For GaBAsN (P-6m2), I searched for the pressure that gives a lattice parameter c of 7.11 Å, within 0.03 Å. The runs used r2SCAN+D3(BJ) in the unnamed code. I can only run it at 0, 0.5, 1, 1.5 and 2 GPa.

Starting at 0 GPa, I got 7.57 Å. Right now the value is too high. Since pressure usually shortens the lattice parameters, I moved to 0.5 GPa. The value there is 7.40 Å. The linear estimate from the last two runs is about 1.35 GPa. I used 1.5 GPa, the closest setting, and got 7.13 Å. This hits the target: 1.5 GPa gives 7.13 Å.